This section determines the biaxial strain in the (010) plane that gives CoNi2PtSi2Ge2 (Pm) a density of 8.746 g/cm³, within 0.004 g/cm³, from PBE calculations in VASP 6.6.1. The available settings are limited to -1.5, -1, -0.5 and 0 %.

Our starting point is 0 %, with a result of 8.694 g/cm³. The current value is too low. Since stretching a crystal usually lowers its density, the next run uses -1 % and gives 8.746 g/cm³. This lies within the tolerance of the target, and the search ends here.